Finding the pressure at which Al2PBr (R-3m) reaches a target density

The density of Al2PBr (R-3m) depends on the pressure. Using PBE in GPAW, we search for the setting that brings it to 3.38 g/cm³, within 0.01 g/cm³. Each run must use one of the following settings: 0, 0.5, 1, 1.5 and 2 GPa.

Starting at 0 GPa, the value comes out as 3.29 g/cm³. Because the current value is too low and pressure raises the density, the setting is moved accordingly. The run at 1 GPa gives 3.36 g/cm³. A straight line through the last two runs reaches the target at about 1.29 GPa. The nearest available setting is 1.5 GPa, which gives 3.39 g/cm³. This result lies within the tolerance of the target, and the search ends here.